Which of the 13 crystals of three elements has a density of 3.47 g/cm³, give or take 0.10 g/cm³? I checked one candidate at a time with SevenNet-0+D3(BJ) calculations in SevenNet 0.13.0.

Here are the known values of the mean atomic mass for all the candidates.

| candidate | structure | mean atomic mass (u) |
|---|---|---|
| YGa3N4 | Pm-3m | 44.26 |
| AgNbO3 | Fd-3m | 49.75 |
| Mo2Se3S | P3m1 | 76.81 |
| Ga8Se5S3 | P3m1 | 65.55 |
| Zr3PbO8 | Cmmm | 50.74 |
| ZrHf3O8 | P-42m | 62.89 |
| AlAuSe2 | Pmn2_1 | 95.47 |
| LiNbS3 | R3c | 39.21 |
| Mo2TeSe3 | P3m1 | 92.74 |
| HfSeS | P3m1 | 96.51 |
| ZrHfSe4 | P2/m | 97.60 |
| Ba4PbO5 | I4/mmm | 83.65 |
| ZnCd2Se3 | Imm2 | 87.85 |

Earlier results for crystals of three elements show that those with a higher mean atomic mass mostly have a higher density as well, so I used that to guide the choice. First up was AgNbO3, with a result of 5.73 g/cm³. Since the result was too high, I moved to a crystal with a lower mean atomic mass, LiNbS3 (39.21 u), and got 3.45 g/cm³. Since this is within the tolerance, this crystal is the answer, found after two runs.